Among 11 crystals that contain lutetium, one with a minimum direct gap of 3.5 eV, within 0.1 eV, was searched for by calculating candidates one by one with PBEsol in GPAW. Known values of the mean atomic mass for all candidates are given in the following table.

| candidate | structure | mean atomic mass (u) |
|---|---|---|
| LuPO4 | P2_1/c | 45 |
| LuScO3 | P3m1 | 54 |
| LuSeF | R-3m | 91 |
| LuTaO4 | Pc | 70 |
| LuTeF | R-3m | 107 |
| LuScTa2O8 | P2 | 59 |
| LuOF | R-3m | 70 |
| LuScB2O6 | R-3 | 34 |
| LaLuO3 | P6_3/mmc | 72 |
| LuSF | R-3m | 75 |
| LuYAl2O6 | I-42m | 41 |

For crystals that contain lutetium, earlier results indicate that the minimum direct gap is mostly smaller where the mean atomic mass is higher. This served as a guide in the search.

The first candidate, LuSeF, gives a minimum direct gap of 2.5 eV.

Being too low, the value calls for a lower mean atomic mass. For LuSF, with 75 u, the result is 3.0 eV.

Assuming a linear relation between the last two points, the target corresponds to a mean atomic mass of roughly 59 u. Among the candidates left, LuScTa2O8 is closest at 59 u, and it yields 4.1 eV.

Next, LuTaO4 was chosen for its higher mean atomic mass of 70 u, since the previous value was too high. It yields 3.5 eV.

With this result within the tolerance, the crystal meets the target of 3.5 eV, and no further candidates were examined.